Adjustment of share of N replaced by As to reach a target density in InN (zinc blende)

To establish the share of N replaced by As that gives InN (zinc blende) a density of 6.663 g/cm³, within 0.070 g/cm³, a series of LDA calculations is run in SIESTA 5.4.2. Calculations are available only at 0, 25, 50, 75 and 100 %.

The search begins at 75 %, where the result is 5.985 g/cm³. The value lies below the target, but with only one point the direction in which to proceed is undetermined. A run at 25 % gives 6.639 g/cm³. The result meets the target of 6.663 g/cm³ within the tolerance, so the search stops after two runs.